The target is an effective hole mass of 2.0 mₑ, within 0.1 mₑ, among 10 crystals that contain tellurium. Calculations with r2SCAN in VASP were done for one candidate at a time. Before these calculations, the structures were relaxed using a different method, PBEsol.

Values of the band gap from earlier calculations are available for all the candidates and are listed in the table.

| candidate | structure | band gap (eV) |
|---|---|---|
| Zn2TeSe | P3m1 | 1.07 |
| Y3Te3N | P-62m | 0.32 |
| Zn5TeS4 | I-4m2 | 1.60 |
| Mg7PbTe2Se6 | Amm2 | 2.10 |
| K2AlInTe4 | I-42m | 1.63 |
| Ge5Te4S | Cm | 0.47 |
| LiZnPTeSe3 | P1 | 1.40 |
| Ga2Tl2TeSeS2 | Pma2 | 0.66 |
| BaSrTe2O6 | Pm | 2.37 |
| CaTeO3 | P2_1/m | 3.21 |

Among crystals that contain tellurium, previous results show that the effective hole mass is mostly larger where the band gap is larger, so the choice was guided by the band gap.

First, CaTeO3 was calculated, and the result is 3.4 mₑ. Since the result is too high, I moved to Mg7PbTe2Se6, whose band gap is smaller at 2.10 eV, and this gives 2.0 mₑ. This is within the tolerance, so this crystal is the one that was being looked for.